# Density of CoCuAgPd (P3m1) as a function of biaxial strain in the (0001) plane

Sought: the biaxial strain in the (0001) plane that gives CoCuAgPd (P3m1) a density of 9.314 g/cm³ ± 0.020 g/cm³. Method: PBEsol. Program: VASP. Calculations are available only at 0, +0.8, +1.6 and +2.4 %.

At 0 %, the calculation yields 9.445 g/cm³. It is known that stretching a crystal usually lowers its density. As the value so far is too high, the search continued with +0.8 %. The result was 9.364 g/cm³. The straight line through the previous two results meets the target at roughly +1.29 %, so the next run is at +1.6 %, the closest setting available. It gives 9.281 g/cm³. The target 9.314 g/cm³ lies between the results for +0.8 % and +1.6 %, which are adjacent settings. Neither is within the tolerance. Of the two, +1.6 % is closer (9.281 g/cm³). A straight line between them gives about +1.28 % for the target.